Goal: a minimum direct gap of 1.49 eV (within 0.01 eV) for YSc3AlN5 (Imm2), to be reached by adjusting the biaxial strain in the (010) plane. All runs used mBJ in VASP 6.6.1. Before these runs, the structures had been relaxed using r2SCAN. Only the settings -1.2, 0, +1.2 and +2.4 % were available for runs.

Started at 0 %. Result: 1.65 eV. Since the value was too high and one run gave no direction, the next run was placed at +2.4 %. Result: 1.50 eV. This result was close enough to the target of 1.49 eV, within the tolerance, and the search was finished.